Sought: one of 13 crystals that contain cobalt with a quasiparticle mass enhancement of 3.3, within 0.1. Candidates are calculated one at a time with PBEsol+DMFT in w2dynamics 1.1.5 on the bands of Quantum ESPRESSO 7.5. All calculations used structures relaxed earlier with r2SCAN. The DMFT results are for the paramagnetic state at 600 K. The maximum instantaneous d-shell moment of each candidate, known from earlier calculations, is listed below.

| candidate | max. instantaneous moment of a d shell (μB) |
|---|---|
| LuInCo2 (Pmma) | 1.620 |
| Al5CoRu4 (P4/mmm) | 1.399 |
| NbCo2Ag (Heusler) | 1.750 |
| Co7Pt (Fm-3m) | 1.724 |
| LiCo2Si (Heusler) | 1.333 |
| CoAuSn4 (P4/mmm) | 1.363 |
| CoNi3 (Cu3Au type) | 1.799 |
| CoCuAgSn (Pmmm) | 1.446 |
| CoIr2Sn3 (Cmmm) | 1.403 |
| Co2CuPtO4 (P2/m) | 1.109 |
| TiAlCo2 (P4/mmm) | 1.599 |
| Co3C (R-3c) | 1.521 |
| Al4GaCo5 (P4/mmm) | 1.342 |

Within crystals that contain cobalt, earlier results show maximum instantaneous d-shell moment and quasiparticle mass enhancement mostly rising together, a larger maximum instantaneous d-shell moment with a larger quasiparticle mass enhancement. This guides the search.

1. For Al4GaCo5, the first candidate, the quasiparticle mass enhancement is 1.4.
2. The value lies below the target, so CoNi3 is chosen for its larger maximum instantaneous d-shell moment, 1.799 μB. It yields 3.2.

This is within the tolerance, and the search stops at this crystal after two runs.